**The mean nearest-neighbour distance of Na3VO4 (I-42m) as a function of thickness of a film with (100) faces**

Using the unnamed code with r2SCAN, we search for the thickness of a film with (100) faces giving Na3VO4 (I-42m) a mean nearest-neighbour distance of 1.8780 Å, within 0.0010 Å. Only the settings 5, 7.5, 10 and 12.5 Å are available for runs.

At 10 Å, the first result is 1.9037 Å. The value is above the target. With only one point, the direction is unclear, so we try 7.5 Å and get 1.8879 Å. Still short of the target, though in the right direction, we continue to 5 Å and get 1.8781 Å. Since this falls within the tolerance, no further run is needed.